Which of 9 sheets that contain phosphorus has an energy above the bulk of 0.55 J/m² within 0.02 J/m²? Candidates calculated in turn with SevenNet-l3i5+D3(BJ) using SevenNet. Layer spacing for each candidate, from earlier calculations:

```
candidate      form  layer spacing (Å)
Zn2PBr     2 layers               6.94
GeP        3 layers               5.81
SiGe2P3    2 layers               6.37
AsPO4      2 layers               4.08
Hf2PS2Cl   2 layers               5.92
Bi2PICl2   2 layers              10.84
InCuP2Se6  2 layers               6.34
InBiPCl    3 layers               7.55
SbAsP2     2 layers               5.38
```

Previous results for sheets that contain phosphorus: larger layer spacing, mostly lower energy above the bulk. Used to order the candidates.

Start with Hf2PS2Cl: 0.38 J/m².

This is too low, so the next candidate has a smaller layer spacing: SbAsP2, with 5.38 Å. It gives 0.76 J/m².

From the last two results, linearly, target at layer spacing ≈ 5.68 Å. GeP comes closest with 5.81 Å and gives 0.55 J/m².

This is the crystal sought. Search closed.